# Search among crystals that contain gallium for a crystal with a prescribed maximum zone-centre phonon frequency without LO shift

To find a crystal among 13 crystals that contain gallium with a maximum zone-centre phonon frequency without LO shift of 323.42 cm⁻¹ (within 20.00 cm⁻¹), candidates were calculated one after another at the SevenNet-l3i5 level using SevenNet.

The following table collects the bulk moduli of the candidates, which are known from earlier calculations.

| candidate | bulk modulus (GPa) |
|---|---|
| Lu2GaInO6 (R3) | 160.44 |
| Sc3GaN4 (P-43m) | 148.46 |
| AlGaSnO5 (P2/m) | 149.62 |
| AlGaInP3 (Imm2) | 66.98 |
| Al2GaSbAs2 (I-4m2) | 58.94 |
| AlGaIn2Sb4 (Pmm2) | 36.30 |
| AlGa4InSb6 (P3m1) | 33.25 |
| YAlGa2O6 (R3) | 163.33 |
| Ga2CdGeN4 (I-4) | 164.15 |
| Ti6GaAs (P-6m2) | 138.56 |
| GaN (wurtzite) | 175.07 |
| Mg3GaInO6 (R3m) | 127.58 |
| Y4AlGaN6 (Cm) | 113.58 |

Earlier results for crystals that contain gallium show that those with a higher bulk modulus mostly have a higher maximum zone-centre phonon frequency without LO shift. This guides the choice among the candidates.

The search starts with AlGaInP3, which yields a maximum zone-centre phonon frequency without LO shift of 392.24 cm⁻¹.

As the result is too high, Al2GaSbAs2 was taken next because of its lower bulk modulus, 58.94 GPa, and it gives 351.27 cm⁻¹.

Being too high, this led us to a candidate with a lower bulk modulus, namely AlGaIn2Sb4 (36.30 GPa), for which the calculation gives 262.56 cm⁻¹.

The search therefore concludes without finding a suitable crystal. According to the guiding rule and the values obtained so far, the bulk modulus of the wanted crystal should lie between 36.30 GPa and 58.94 GPa, but every untried candidate lies outside this window. The nearest value, 351.27 cm⁻¹, was found for Al2GaSbAs2.